### Identifying a crystal with a prescribed minimum direct gap among crystals that contain boron

The goal was to identify which of 10 crystals that contain boron has a minimum direct gap of 4.424 eV to within 0.200 eV. For this purpose, the minimum direct gap was calculated with LAK in VASP, one candidate after another. The table below lists the volume per atom of each candidate, as known from earlier calculations.

```
candidate          volume per atom (Å³)
B6O (R-3m)                          7.4
AlGa2BN4 (Pm)                       9.9
Ga2InB2P5 (I-4m2)                  18.0
Al3BN4 (P-43m)                      9.3
CaSnB2O6 (R-3)                     11.1
In3BN4 (R-3m)                      11.2
BaB6 (Pm-3m)                       11.3
InB2PN2 (P3m1)                     11.4
In3BAs2P2 (Pmm2)                   23.8
In2BP3 (I-4m2)                     21.1
```

Among crystals that contain boron, earlier results indicate that a larger volume per atom is mostly accompanied by a smaller minimum direct gap. This relation was used to select the next candidate.

The initial calculation, for In3BN4, gives 0.862 eV. This is below the target, so we turned to a crystal with a smaller volume per atom, namely Al3BN4 (9.3 Å³), which gives 4.395 eV. Its value matches the target of 4.424 eV within the tolerance, so this is the crystal that was sought.